**ZnTe (zinc blende): biaxial strain in the (001) plane required for a specified density**

Calculations with PBEsol in the unnamed code are used to find the biaxial strain in the (001) plane at which ZnTe (zinc blende) has a density of 5.635 g/cm³, within 0.006 g/cm³. Calculations can be performed at 0, +0.8, +1.6 and +2.4 % only.

The search starts at +0.8 %, where the result is 5.703 g/cm³.

The current value is too high. Since stretching a crystal usually lowers its density, the next run uses +2.4 %, which gives 5.631 g/cm³. This value is close enough to the target, and the search stops here.